Using VASP with PBEsol, we calculate the maximum zone-centre phonon frequency without LO shift of 15 crystals that contain magnesium one by one until one comes to 476.05 cm⁻¹, within 20.00 cm⁻¹. The known mean atomic mass of all candidates is listed in the following table.

```
candidate	structure	mean atomic mass (u)
Mg2BeCdS4	Cm	37.28
La2MgSiO6	R-3	42.62
BaMg2Si2	I4/mmm	48.42
Na2MgGeO4	Pmm2	25.86
Mg2ZnO3	Immm	27.00
MgZrAlIr	F-43m	83.68
MgZnSnO4	Imma	38.91
Mg2ScSe3F	P-6m2	49.93
MgCdPb2P4	I-4	84.38
MgB2	P6/mmm	15.31
CaMgC2N4	C2/m	18.05
MgMnTeSe	Pmm2	71.45
MgSnO2	R-3m	43.75
LuMg2	cubic Laves	74.53
Mg2SiSnO6	Cm	29.14
```

For crystals that contain magnesium, earlier results link a higher mean atomic mass to a lower maximum zone-centre phonon frequency without LO shift in most cases. Candidates are picked with this in mind. Starting with BaMg2Si2, we obtain 363.86 cm⁻¹. Too low. The next choice is La2MgSiO6, whose mean atomic mass of 42.62 u is lower, and its result is 758.74 cm⁻¹. The straight line through the last two results reaches the target at a mean atomic mass of about 46.77 u. Next is MgSnO2, whose mean atomic mass of 43.75 u is nearest, and the result is 472.36 cm⁻¹. That meets the target of 476.05 cm⁻¹ within the tolerance. The search ends here, after three runs.